## Search for a target Debye temperature among crystals of space group R-3

Calculations with rigid-ion Morse in LAMMPS were used to find which of 10 crystals of space group R-3 has a Debye temperature of 707.12 K, within 10.00 K. We calculated one candidate at a time. Previous calculations give the volume per atom of all candidates. They are summarised in the table that follows.

```json
[
  {"candidate": "BaSnO3", "volume per atom (Å³)": 16.2},
  {"candidate": "Zn2SiSnO6", "volume per atom (Å³)": 10.3},
  {"candidate": "MgSiO3", "volume per atom (Å³)": 9.3},
  {"candidate": "Al2O3", "volume per atom (Å³)": 8.6},
  {"candidate": "MgGeO3", "volume per atom (Å³)": 9.9},
  {"candidate": "Ba2Zr2Ge3O12", "volume per atom (Å³)": 12.5},
  {"candidate": "ZrZnO3", "volume per atom (Å³)": 11.7},
  {"candidate": "ZrCoO3", "volume per atom (Å³)": 12.0},
  {"candidate": "CaZrO3", "volume per atom (Å³)": 13.9},
  {"candidate": "MgSnO3", "volume per atom (Å³)": 11.5}
]
```

The search is guided by a trend seen in earlier results for crystals of space group R-3. In these, a larger volume per atom is mostly accompanied by a lower Debye temperature. For the first candidate, Zn2SiSnO6, the Debye temperature came out as 418.53 K. With the result below the target, we turned to Al2O3, whose volume per atom of 8.6 Å³ is smaller. It yielded 890.69 K. From the last two results, a linear estimate puts the target at a volume per atom of roughly 9.3 Å³. Among those left, MgSiO3 is nearest with 9.3 Å³. It yielded 733.12 K. Drawing a straight line through the last two results gives a volume per atom of about 9.4 Å³ for the target. We chose MgGeO3, at 9.9 Å³, and obtained 670.87 K. After four runs, no candidate met the search criterion. The values obtained, together with the selection rule, place the volume per atom of the sought crystal between 9.3 Å³ and 9.9 Å³. No remaining untested crystal has a volume per atom in that range. The nearest value, 733.12 K, was obtained for MgSiO3.